A screen of films that contain scandium by surface energy

Here the question is which of 13 films that contain scandium gives a surface energy of 3.1 J/m². A deviation of 0.1 J/m² is allowed. The surface energy is calculated candidate by candidate, using PET-MAD-S 1.6 in UPET 0.3.1. We start from known values. Earlier calculations give the mean nearest-neighbour distance of all candidates, listed here.

| candidate | crystal structure | film | mean nearest-neighbour distance (Å) |
|---|---|---|---|
| ScGa(110) | CsCl type | 14.2 Å | 2.889 |
| ScAuSi(11-20) | P-6m2 | 8.4 Å | 2.591 |
| YScN2(110) | P4/mmm | 11.7 Å | 2.273 |
| Sc3In2N5(100) | C2/m | 4.7 Å | 2.051 |
| Sc3Al2N5(010) | Immm | 8.8 Å | 2.104 |
| Sc2TaNbN4(11-20) | P-6m2 | 6.2 Å | 2.083 |
| YSc4N5(110) | I4/m | 15.3 Å | 2.158 |
| Sc2In(11-20) | P6_3/mmc | 5.1 Å | 2.988 |
| Y2Sc2InN5(110) | I4/mmm | 9.5 Å | 2.254 |
| Sc4InN5(100) | C2/m | 9.2 Å | 2.088 |
| Sc2InN3(010) | Immm | 9.2 Å | 2.223 |
| Cs2ScInF6(110) | Fm-3m | 13.4 Å | 2.247 |
| ScB12(001) | Fm-3m | 3.7 Å | 1.721 |

The choice is guided by earlier results. In films that contain scandium, the mean nearest-neighbour distance and the surface energy mostly move in opposite directions. A larger mean nearest-neighbour distance points to a lower surface energy.

First comes Sc2InN3(010). Its result is 1.2 J/m². The result is below the target. A crystal with a smaller mean nearest-neighbour distance is needed. ScB12(001) has a mean nearest-neighbour distance of 1.721 Å, and it gives 3.6 J/m². That is too high. So the next crystal should have a larger mean nearest-neighbour distance. The choice is Sc3In2N5(100), with a mean nearest-neighbour distance of 2.051 Å. It gives 3.1 J/m². The value lies within the tolerance. The crystal we wanted has been found.